Search over biaxial strain in the (001) plane for a set band gap in WMo2S6 (Cm)

For WMo2S6 (Cm), the question is which biaxial strain in the (001) plane gives a band gap of 0.891 eV, to within 0.020 eV. It is answered with vdW-DF2 calculations in SIESTA 5.4.2. Structures come from an earlier relaxation with PBE+D3(BJ). No settings other than -1.5, 0, +1.5 and +3 % are available for calculation.

The search starts at 0 %, which gives 0.832 eV.

The result falls short of the target. To find the direction, a second run is made at -1.5 %, which gives 0.878 eV. That is close enough to 0.891 eV, and the search finishes here.